We seek the share of Mg replaced by Zn at which MgO (rock salt) has a lattice parameter a of 4.2590 Å, to within 0.0010 Å. The lattice parameter a is calculated with WC using SIESTA. Consider only 0, 25, 50, 75 and 100 %, since runs at any other setting are not possible here.

The run at 50 % returns 4.2528 Å.

The value is below the target, and a single point gives no direction. We therefore try 75 %, which gives 4.2572 Å.

The last step went the right way but not far enough. The next run is at 100 %, further on, and gives 4.2621 Å.

No available setting meets the tolerance. The target 4.2590 Å falls between the results for 75 % and 100 %, which are adjacent settings. The closest result is 4.2572 Å, at 75 %. A straight line between the two results gives about 84 % for the target.